Which of 14 films that contain magnesium has an ionisation energy of 6.531 eV, within 0.060 eV? The ionisation energy is calculated for one candidate at a time, with PBE0@PBE in GPAW 26.7.0. Before the calculations, all structures were relaxed with PBE. The following table shows the band gap for each candidate, taken from earlier calculations.

<table>
<tr><th>candidate</th><th>crystal structure</th><th>film</th><th>band gap (eV)</th></tr>
<tr><td>MgZnO2(11-20)</td><td>R-3m</td><td>6.1 Å</td><td>3.457</td></tr>
<tr><td>Mg3TeSeS(11-20)</td><td>P3m1</td><td>8.6 Å</td><td>3.771</td></tr>
<tr><td>MgZnCd2Te4(010)</td><td>Cm</td><td>4.6 Å</td><td>3.624</td></tr>
<tr><td>MgZnTe2(11-20)</td><td>P3m1</td><td>13.4 Å</td><td>3.341</td></tr>
<tr><td>MgCd2O3(10-10)</td><td>P-3m1</td><td>5.6 Å</td><td>2.552</td></tr>
<tr><td>MgZn3Se2S2(11-20)</td><td>P3m1</td><td>10.0 Å</td><td>3.878</td></tr>
<tr><td>CsMgCl3(11-20)</td><td>–</td><td>7 Å, Cl at the surface</td><td>6.745</td></tr>
<tr><td>MgBe3O4(010)</td><td>Cm</td><td>5.7 Å</td><td>6.483</td></tr>
<tr><td>MgHgTeSe(11-20)</td><td>R3m</td><td>13.5 Å</td><td>2.261</td></tr>
<tr><td>MgTe(10-10)</td><td>P6_3mc</td><td>8.0 Å</td><td>3.445</td></tr>
<tr><td>MgSiO3(0001)</td><td>R-3</td><td>9.2 Å</td><td>6.234</td></tr>
<tr><td>MgPbSeS(11-20)</td><td>R3m</td><td>4.0 Å</td><td>4.020</td></tr>
<tr><td>MgCdTe2(11-20)</td><td>R3m</td><td>13.9 Å</td><td>3.030</td></tr>
<tr><td>Mg2CdO3(010)</td><td>Immm</td><td>9.0 Å</td><td>3.945</td></tr>
</table>

Earlier results for films that contain magnesium suggest a rule. A larger band gap mostly comes with a higher ionisation energy. Candidates were chosen with this in mind.

First, MgCdTe2(11-20) is tried. It gives an ionisation energy of 6.388 eV. The result is too low. The next crystal, MgTe(10-10), has a larger band gap of 3.445 eV. It yields 6.515 eV. This crystal is therefore the one sought.